What biaxial strain in the (001) plane brings the volume per atom of Ga3SbS4 (I4/mmm) to 20.91 Å³, within 0.06 Å³? This was settled by calculations with PBE, using SIESTA 5.4.2. Calculations are restricted to the settings -4.5, -3, -1.5 and 0 %, and no others can be run.

The search was started at −3 %, where 20.09 Å³ was obtained.

The run so far gave a value that is too low, and stretching a crystal usually gives it more volume. This points towards −1.5 %, which was run next and gave 20.50 Å³.

From a straight line through the last two runs, the target is expected at about 0.0 %. The closest available setting is 0 %, and it gave 20.88 Å³.

With this result the target of 20.91 Å³ is reached within the tolerance, and the search was ended after three runs.